Which strain along [001] under uniaxial stress gives AgMo (Cmmm) a density of 10.32 g/cm³ within 0.01 g/cm³? Calculations with PBE in VASP answer this. Only -1, 0, +1 and +2 % can be used as settings for the runs.

A first calculation at 0 % returns 10.27 g/cm³. Because stretching a crystal usually lowers its density, a value that is too low points to -1 % as the next setting. That run gives 10.32 g/cm³. This is within the tolerance, so the search ends after two runs.